### Finding a crystal with a target density among crystals that contain nickel

Using SIESTA at the WC level, I search 11 crystals that contain nickel for a density of 7.467 g/cm³, with a tolerance of 0.100 g/cm³, calculating one candidate at a time.

I use the known mean atomic mass of the candidates, given below, to guide the search.

<table>
<tr><th>candidate</th><th>mean atomic mass (u)</th></tr>
<tr><td>AlNi2Ge (P4/mmm)</td><td>54</td></tr>
<tr><td>TiAlNi2 (Heusler)</td><td>48</td></tr>
<tr><td>NiRuSiGe (P2_1)</td><td>65</td></tr>
<tr><td>CoNi2Sn (F-43m)</td><td>74</td></tr>
<tr><td>Ni3PdSi2Sn2 (Pm)</td><td>72</td></tr>
<tr><td>Fe3Ni2 (R-3m)</td><td>57</td></tr>
<tr><td>AlNiCuRu (P4mm)</td><td>63</td></tr>
<tr><td>NiCuSn (P3m1)</td><td>80</td></tr>
<tr><td>ZnAl3FeNi3 (P4mm)</td><td>47</td></tr>
<tr><td>Ni3Pd (Cu3Au type)</td><td>71</td></tr>
<tr><td>Mn2Co2Ni3Pd (Pmm2)</td><td>64</td></tr>
</table>

Earlier results for crystals that contain nickel show that those with a higher mean atomic mass mostly have a higher density. I use this trend to guide the choice of the next candidate.

I begin with Fe3Ni2 and find a density of 8.495 g/cm³. The value lies above the target, so I select TiAlNi2, with a lower mean atomic mass of 48 u. I find 6.399 g/cm³. Drawing a straight line through the two most recent results, I place the target at a mean atomic mass of about 53 u. Among those left, AlNi2Ge (54 u) lies nearest and gives 7.441 g/cm³. This crystal is the one sought, as its value is close enough to 7.467 g/cm³ to meet the tolerance.